## Screening crystals of space group P3m1 for a target Fermi velocity

Goal: a Fermi velocity of 4.140 ×10⁵ m/s, within 0.060 ×10⁵ m/s, among 10 crystals of space group P3m1. One candidate per run, calculated with PBEsol in SIESTA 5.4.2.

Each candidate is listed with its known mean atomic mass:

| candidate | mean atomic mass (u) |
|---|---|
| ZnSiBi2 | 128 |
| CoCu2Ru | 72 |
| TiMoCN | 42 |
| InCoCu | 79 |
| HgSiBi2 | 162 |
| NbCrCN | 43 |
| CdSiBi2 | 140 |
| ZnSiSb2 | 84 |
| TaNbP2 | 84 |
| FeCoPt | 103 |

In earlier results on crystals of space group P3m1, mean atomic masses and Fermi velocities mostly rise together, a higher mean atomic mass going with a higher Fermi velocity. The search relies on this. Run 1: HgSiBi2, giving 4.287 ×10⁵ m/s. To lower the result, ZnSiBi2 is tried, with a lower mean atomic mass of 128 u. It gives 4.149 ×10⁵ m/s. With this crystal the target 4.140 ×10⁵ m/s is met, and the search ends after two runs.